**Searching among crystals that contain antimony for a target density**

Which of 14 crystals that contain antimony has a density of 4.76 g/cm³, within 0.07 g/cm³, is settled here by calculating the candidates one after another with optB88-vdW in CP2K.

Already known for all candidates, the mean atomic mass is collected in the table below.

| candidate | structure | mean atomic mass (u) |
|---|---|---|
| Al4Sb3P | P-43m | 63 |
| Sb2S3 | R-3m | 68 |
| Ge2BiSbS5 | R3m | 71 |
| Ge3Sb4 | Fd-3m | 101 |
| Ga5Sb2PN2 | Cm | 65 |
| BiSbTeSe2 | R3m | 123 |
| K3Sb | P6_3/mmc | 60 |
| Al2SbAs | R3m | 63 |
| Ga4BiSb3 | P-43m | 107 |
| B6Sb | R-3m | 27 |
| AlB3Sb2N2 | Pmm2 | 41 |
| Ga2SbAs | P-4m2 | 84 |
| Ga5Sb2AsP2 | P1 | 73 |
| In4BiSb3 | P-43m | 129 |

As earlier results for crystals that contain antimony show, those with a higher mean atomic mass tend to have a higher density, which serves as a guide in choosing candidates. Starting with Ga2SbAs, the calculation gives 5.11 g/cm³. To bring the value down, the next candidate is Ga5Sb2AsP2, whose mean atomic mass is lower at 73 u. The result is 4.81 g/cm³. The tolerance is satisfied, which identifies this crystal as the one the search was looking for.